**Finding the pressure that gives MgAl2SnO6 (R32) a chosen band gap**

We vary the pressure for MgAl2SnO6 (R32). The goal is a band gap of 2.34 eV, within 0.01 eV. The calculations use r2SCAN in the unnamed code. The calculations can be done only at 0, 4, 8 and 12 GPa.

At 0 GPa, the first run gives 2.29 eV. The first run used the setting at one end of the range, and its result was too low. Only settings on one side of it are left. The next run uses 8 GPa. It gives 2.40 eV. A linear estimate from the last two runs points to about 3.6 GPa. We take the nearest setting, 4 GPa. The result is 2.35 eV. This result matches 2.34 eV within the tolerance. So the search is complete.

The next table collects the runs described so far. They are listed in the order they were made.

| pressure (GPa) | band gap (eV) |
|---|---|
| 0 | 2.29 |
| 8 | 2.40 |
| 4 | 2.35 |